**Finding the biaxial strain in the (100) plane at which Ga3InN4 (Cm) reaches a target strain normal to the plane**

Target: a strain normal to the plane of 0.9 % ± 0.1 % for Ga3InN4 (Cm). Runs with CHGNet 0.3.0 in the chgnet package vary the biaxial strain in the (100) plane until the target is met. Runs are possible only at -1, -0.5, +0.5 and +1 %.

We start at +1 % and get -1.0 %. With the value too low, the search turns to -0.5 %, because a crystal that is stretched in a plane usually gets thinner across it. The run gives 0.4 %. By a straight line through the two latest runs, the target falls at about -1.04 %. The closest setting, -1 %, yields 0.9 %. With this result inside the tolerance, the search ends. It takes three runs in all.